**Selecting among crystals of four elements by band gap**

The aim is to identify one of 13 crystals of four elements with a band gap of 4.13 eV, accurate to 0.20 eV, and PBE0@PBE calculations in GPAW 26.7.0 are carried out candidate by candidate. Before these calculations, all structures were relaxed using PBEsol. The following table records the mean atomic mass, already known for every candidate.

```
candidate    structure  mean atomic mass (u)
BaLaBiCl8           C2                 69.89
AlGa2InAs4       I-42m                 72.62
LiGaSiO4          C2/m                 24.11
Al2Ga5BiO12         R3                 40.18
Cd8TeSe4S3         R3m                 89.93
Al5InAs4P2        Pmm2                 50.95
MgZnTeSe           R3m                 74.06
Al2Ga2AsP3        Amm2                 45.16
CaMgAl4O8        F-43m                 21.45
Al6Sb3As2P          Cm                 59.00
Sr2LaNbO6         Pmm2                 50.30
Na6WSnO8            P2                 35.53
ZnCdS2O8          Amm2                 30.83
```

Among crystals of four elements, earlier results indicate that a higher mean atomic mass mostly goes together with a smaller band gap, which served as a guide in selecting the next candidate.

Beginning with Al2Ga2AsP3, one obtains a band gap of 2.64 eV.

Since the target is undershot, the next candidate is ZnCdS2O8, whose mean atomic mass is lower at 30.83 u, and it returns 5.97 eV.

Joining the last two results by a straight line suggests a mean atomic mass near 38.75 u. The nearest remaining candidate is Al2Ga5BiO12, with 40.18 u, for which the result is 4.09 eV.

The crystal thus satisfies the requirement, and the search concluded after three runs.